**Pressure as a control parameter for the lattice thermal conductivity at 300 K of SiO2 (P3_121)**

The pressure at which the lattice thermal conductivity at 300 K of SiO2 (P3_121) equals 12.64 W/(m K) within 0.40 W/(m K) is sought. Calculations are carried out with PBEsol in VASP. No setting other than 0, 2, 4 and 8 GPa can be used in a run.

At 0 GPa, a value of 5.14 W/(m K) is obtained in the first run.

Because the first run was placed at the end of the available range and its value was too low, the search is restricted to the settings on one side. The next run uses 4 GPa, and 10.09 W/(m K) is obtained.

A linear estimate places the target at about 6.1 GPa. Since 8 GPa is the nearest setting available, the next run is made there, with a result of 12.44 W/(m K).

The target is thereby met within the tolerance, so no further runs are made.

The table below lists each run described above, in the order of execution.

| pressure (GPa) | lattice thermal conductivity at 300 K (W/(m K)) |
|---|---|
| 0 | 5.14 |
| 4 | 10.09 |
| 8 | 12.44 |